We look for the thickness of a film with (001) faces at which GeO2 (P4_12_12) has a mean nearest-neighbour distance of 1.7390 Å. A deviation of up to 0.0010 Å is accepted. Each run is a MACE-MPA-0 calculation with MACE. Runs can be done at 5.5, 7.3, 9.1 and 11 Å and nowhere else. Any answer has to come from one of these settings.

Starting point: 9.1 Å. This gives 1.7347 Å. This is too low. One run does not show which way to go, so we try 11 Å next. It gives 1.7383 Å. That is close enough to 1.7390 Å. We stop after two runs.